The question here is at which biaxial strain in the (0001) plane the density of Ge3N4 (P6_3/m) reaches 5.09 g/cm³, within 0.01 g/cm³, and we answer it with PBE calculations in CP2K 2026.2. Now, runs can be done at -1.5, -1, -0.5 and 0 %, but not at any other setting.

We start at 0 %, which gives 5.05 g/cm³.

What we have so far is too low. Physics helps here: stretching a crystal usually lowers its density. Following that, the next setting is -1 %, and it gives 5.13 g/cm³.

From the last two runs, a straight line suggests about -0.50 %. So -0.5 % is next, being the nearest we have, and it comes out at 5.09 g/cm³.

So we have hit the target of 5.09 g/cm³ within the tolerance, and it took three runs in total.